### Screening of films that contain sulfur for a target electron affinity

This section searches 10 films that contain sulfur for an electron affinity of 4.205 eV, within 0.050 eV. Calculations are done individually with VASP, using PBE. Values of band gap for each candidate, from earlier calculations, are listed below.

```
candidate             crystal structure                     film  band gap (eV)
Pb2SeS(11-20)                      R-3m                    4.3 Å           1.68
ZnHgTeS(11-20)                     P3m1                    8.6 Å           1.14
GaInS3(11-20)                       R3c                    6.4 Å           1.21
Mg2Zn3SnSe3S3(10-10)               P31m                    6.0 Å           1.37
Zn2Hg2TeSe2S(11-20)                 R3m                    8.6 Å           1.05
Zn3Se2S(11-20)                     P3m1                    6.0 Å           2.07
AlGa3S6(010)                         Cm                    3.7 Å           1.36
KLuS2(11-20)                       R-3m                    4.0 Å           2.92
Zn3SeS2(10-10)                        –  10 Å, Se at the surface           1.77
Mg2ZnTe2S(11-20)                   P3m1                    6.5 Å           2.06
```

In earlier results for films that contain sulfur, band gap and electron affinity mostly change in opposite directions. Candidates are chosen accordingly. First run: Mg2Zn3SnSe3S3(10-10), with an electron affinity of 3.593 eV. Below target. Next is Zn2Hg2TeSe2S(11-20), with a smaller band gap (1.05 eV). Result: 4.461 eV. Fitting a straight line to the last two points, the target corresponds to a band gap near 1.14 eV. ZnHgTeS(11-20), at 1.14 eV, is the nearest candidate left and yields 4.419 eV. Above target. Next is AlGa3S6(010), with a larger band gap (1.36 eV). Result: 4.277 eV. The four runs completed do not yield the wanted crystal. Taken together with the search rule, they bound its band gap between 1.36 eV and 1.37 eV. None of the candidates not yet computed has a band gap in that interval, so the search stops here. The closest result was AlGa3S6(010)'s, at 4.277 eV.